Searching crystals of space group P3m1 for a wanted c-axis product of resistivity and mean free path

Among 16 crystals of space group P3m1, the task is to find one with a c-axis product of resistivity and mean free path of 61.33 ×10⁻¹⁶ Ω m², within 2.00 ×10⁻¹⁶ Ω m². Candidates were run with r2SCAN in the unnamed code, one by one. Earlier calculations give the following values of Fermi velocity for the candidates.

| candidate | mean Fermi velocity (×10⁵ m/s) |
|---|---|
| WMoGe | 2.993 |
| HfTiAsC | 2.841 |
| NiIrRu2 | 4.125 |
| NiRhRu2 | 3.579 |
| ZrHfAsC | 3.274 |
| WGeC2 | 5.552 |
| VWMoC | 2.701 |
| HfMoCN | 3.571 |
| AgPdSnSb | 8.605 |
| GaCu | 9.251 |
| VWCN | 2.953 |
| TiIn2Ag | 2.865 |
| TaVGe | 3.286 |
| AgRh | 3.522 |
| NbVN2 | 2.827 |
| NiAuPdSn | 5.115 |

Among crystals of space group P3m1, a higher Fermi velocity has mostly gone with a smaller c-axis product of resistivity and mean free path in earlier results, and the search uses this. The first candidate is VWCN, whose c-axis product of resistivity and mean free path comes out at 44.23 ×10⁻¹⁶ Ω m². Too low, so we looked for a lower Fermi velocity. The choice is VWMoC, whose Fermi velocity is 2.701 ×10⁵ m/s, and the result is 62.28 ×10⁻¹⁶ Ω m². This crystal meets the target of 61.33 ×10⁻¹⁶ Ω m² and is the one we wanted. The search took two runs.